The task is to find which of 9 crystals that contain hafnium has a volume per atom of 10.509 Å³, within 0.200 Å³. The volume per atom is calculated for one candidate at a time, with SevenNet-0 in SevenNet 0.13.0. The following list gives the known mean atomic mass for all candidates.

```json
[
  {"candidate": "HfTiNb2N4 (P2/m)", "mean atomic mass (u)": 58.52},
  {"candidate": "HfVMnOs (F-43m)", "mean atomic mass (u)": 118.65},
  {"candidate": "MgHfZnSe4 (C2/m)", "mean atomic mass (u)": 83.44},
  {"candidate": "Hf2TiO6 (Immm)", "mean atomic mass (u)": 55.65},
  {"candidate": "HfO2 (rutile)", "mean atomic mass (u)": 70.16},
  {"candidate": "HfSn3O6 (P4/mmm)", "mean atomic mass (u)": 63.06},
  {"candidate": "Hf2SN2 (P-3m1)", "mean atomic mass (u)": 83.41},
  {"candidate": "Hf2TiPb3O9 (Cm)", "mean atomic mass (u)": 78.03},
  {"candidate": "LiHf2BiO6 (P4/mmm)", "mean atomic mass (u)": 66.89}
]
```

Earlier results for crystals that contain hafnium show that those with a higher mean atomic mass mostly have a larger volume per atom, and we use this to guide the choice of the next candidate.

1. Beginning with LiHf2BiO6, we find a volume per atom of 13.724 Å³.
2. The value is too high. A lower mean atomic mass should help, so we take Hf2TiO6, whose mean atomic mass is 55.65 u, and obtain 10.395 Å³.

This crystal satisfies the target of 10.509 Å³, which ends the search.